Search over biaxial strain in the (0001) plane for SiGe7 (P3m1): the density should come to 4.67 g/cm³ within 0.01 g/cm³. Calculations: PBE, GPAW. Only the settings -1, -0.5, 0, +0.5 and +1 % are open for runs.

Initial setting −1 % gives 4.83 g/cm³. The value so far is too high. Since stretching a crystal usually lowers its density, the next setting is −0.5 %, which gives 4.79 g/cm³.

Drawing a straight line through the last two results gives about +1.00 %. +1 % is the nearest setting and yields 4.67 g/cm³. That lies close enough to the target of 4.67 g/cm³, and the search stops here after three runs.

Each run from the text above is listed below in the sequence in which it was done.

```
strain (%)  density (g/cm³)
−1                     4.83
−0.5                   4.79
1                      4.67
```